We are looking for a crystal among 14 crystals of four elements whose formation energy is -0.53 eV/atom, to within 0.10 eV/atom. Each candidate is calculated with PBEsol in Quantum ESPRESSO, one after the other.

Earlier calculations already give the mean nearest-neighbour distance for every candidate. These values are collected here.

\begin{tabular}{lrr}
\hline
candidate & structure & mean nearest-neighbour distance (Å) \\
\hline
HfSi2GeO8 & I-4m2 & 1.6991 \\
Mg2SiSnAs4 & I-4 & 2.4545 \\
ZnHg4Te4Se & R3m & 2.7158 \\
ScAl2InO6 & R3 & 1.9236 \\
La2HfZnO6 & Fm-3m & 2.1690 \\
TaCrCN & P3m1 & 2.0881 \\
Pb6TeSe2S3 & P2/m & 3.0095 \\
ScZrCo4Si4 & Cmmm & 2.3488 \\
Mg2ZnCd2O5 & Cm & 2.0149 \\
TaVBi2O8 & I-4m2 & 1.8791 \\
Ba2CaBiN & P4/mmm & 2.8240 \\
MgGePb2N4 & Aem2 & 2.0099 \\
ScAlGa2N4 & Pm & 1.9293 \\
Ba6NaLiN2 & P-6m2 & 2.9742 \\
\hline
\end{tabular}

Among crystals of four elements, a larger mean nearest-neighbour distance has mostly gone together with a higher formation energy in earlier results. That trend helps decide which candidate to try next.

1. Our first calculation was for ScAlGa2N4. Its formation energy is -1.06 eV/atom.
2. Since the value is too low, we picked La2HfZnO6, which has a larger mean nearest-neighbour distance of 2.1690 Å. The result is -2.96 eV/atom.
3. Here the rule of thumb fails. La2HfZnO6 moves away from the target, so more than the mean nearest-neighbour distance matters. Since the value is too low, we picked Pb6TeSe2S3, which has a larger mean nearest-neighbour distance of 3.0095 Å. The result is -0.49 eV/atom.

With this value inside the tolerance, the search is complete and this crystal is the answer.